Which pressure gives KClO4 (F-43m) a lattice parameter a of 7.40 Å, to within 0.02 Å? We find out by calculating with PBE+D3 in CP2K. We can only run calculations at 0, 1.5, 3 and 4.5 GPa, so those are the settings we have to work with.

We start at 0 GPa and get 7.54 Å. Right now we are too high. Here the physics helps: pressure usually shortens the lattice parameters. That points us to 3 GPa, which gives 7.28 Å. If we draw a straight line through the last two points, it reaches the target near 1.6 GPa. We run the closest available setting, 1.5 GPa, and get 7.39 Å. We now hit 7.40 Å within the tolerance, which finishes the search after three runs.